The aim is to find the biaxial strain in the (001) plane at which the density of Si3GeSnC3 (Cm) reaches 4.51 g/cm³, within 0.01 g/cm³. This is determined by calculations with r2SCAN in VASP 6.6.1. Calculations can be carried out only at the following settings: 0, +0.75, +1.5 and +2.25 %.

A first calculation at 0 % gives a value of 4.61 g/cm³. At this stage the result was too high. It is known that stretching a crystal usually lowers its density. Accordingly, the search moved to +0.75 %, where the calculated value was 4.56 g/cm³. A straight line through the last two runs reaches the target at about +1.50 %. The nearest available setting, +1.5 %, gives 4.51 g/cm³. This result lies within the tolerance, and the search ended.